## Finding a crystal with a set Young's modulus among crystals that contain germanium

We searched 12 crystals that contain germanium for one with a Young's modulus of 52 GPa (within 7 GPa). Candidates were calculated one after another with MACE-MPA-0 in MACE.

From earlier calculations we had the following values of volume per atom for the candidates.

\begin{tabular}{lr}
\hline
candidate & volume per atom (Å³) \\
\hline
Ge7Sn (Cm) & 24.855 \\
Co3Mo3SiGe2 (P-6) & 12.970 \\
Co4PtGe (P-6m2) & 12.453 \\
NdGaGe (P-6m2) & 22.230 \\
LaTaGe2O8 (I-4m2) & 12.989 \\
HfTiSi2Ge2 (F222) & 16.046 \\
Mg4SiGeO8 (C2/m) & 10.354 \\
In2CdGeP4 (I-42m) & 24.887 \\
Ge4Pb (I-4m2) & 26.635 \\
SrSi2Ge2 (P-3m1) & 22.886 \\
CuGeSbSe (R3m) & 25.287 \\
ZrHfNbGeO8 (P222) & 10.834 \\
\hline
\end{tabular}

Earlier results for crystals that contain germanium showed that those with a larger volume per atom mostly have a lower Young's modulus. This guided the choice of candidates.

1. First calculated was Ge7Sn, with a Young's modulus of 94 GPa.
2. This was too high, so a crystal with a larger volume per atom came next: Ge4Pb, whose volume per atom is 26.635 Å³. It gave 56 GPa.

It was within the tolerance, so this crystal was the one sought and the search stopped.